Which biaxial strain in the (001) plane gives VIr (P4/mmm) a volume per atom of 13.42 Å³, within 0.01 Å³? Calculations with PBEsol in GPAW 26.7.0 will tell us. Here the choice is fixed in advance: a run is possible at -0.75, 0, +0.75 and +1.5 % and at no other setting.

First we try 0 %, which gives 13.50 Å³. We are too high at this point. The physics helps here: stretching a crystal usually gives it more volume. So we move to −0.75 %, and that gives 13.42 Å³. That is within the tolerance, so we stop.